**Selecting a crystal with a target maximum zone-centre phonon frequency without LO shift from crystals that contain iron**

Among 9 crystals that contain iron, the search is for a crystal with a maximum zone-centre phonon frequency without LO shift of 731 cm⁻¹, within 8 cm⁻¹, and the candidates are taken one by one and calculated with PET-OMat-S using UPET 0.3.1. As a starting point, the table below collects the mean nearest-neighbour distance of each candidate, as obtained in earlier calculations.

<table>
<tr><th>candidate</th><th>structure</th><th>mean nearest-neighbour distance (Å)</th></tr>
<tr><td>HfFeCo3Ni3</td><td>P4mm</td><td>2.487</td></tr>
<tr><td>Fe6CoNi</td><td>Amm2</td><td>2.457</td></tr>
<tr><td>Fe2TeSe</td><td>P-6m2</td><td>2.573</td></tr>
<tr><td>CeFeIrP2</td><td>I-4m2</td><td>2.473</td></tr>
<tr><td>FeCoNi2B4</td><td>Pmm2</td><td>1.952</td></tr>
<tr><td>Fe2Pd5Pt</td><td>P4/mmm</td><td>2.744</td></tr>
<tr><td>Ti3Fe6Sn2C</td><td>P-3m1</td><td>2.303</td></tr>
<tr><td>MnFeNi3Pd3</td><td>Amm2</td><td>2.586</td></tr>
<tr><td>MnFe</td><td>CsCl type</td><td>2.433</td></tr>
</table>

Among crystals that contain iron, a larger mean nearest-neighbour distance has mostly gone together with a lower maximum zone-centre phonon frequency without LO shift in earlier results, which provides a guide for the search.

1. The search opens with CeFeIrP2, for which the maximum zone-centre phonon frequency without LO shift comes to 358 cm⁻¹.
2. Because the value is below the target, FeCoNi2B4 is tried next, since its mean nearest-neighbour distance of 1.952 Å is smaller. It returns 735 cm⁻¹.

It follows that this is the crystal being looked for, found after two runs.